This search concerns SiS2 (I-42d): which thickness of a film with (110) faces brings its minimum direct gap to 2.085 eV, within 0.010 eV? Each run is a calculation with LDA in GPAW. The runs are restricted to the settings 5.7, 9.5, 13.3 and 17.1 Å. Intermediate values cannot be computed.

The initial run at 9.5 Å gives a value of 2.272 eV.

The result exceeds the target. To find which way to go, a further run is made at 5.7 Å, which gives 2.080 eV.

This is within the tolerance, and the search ends here.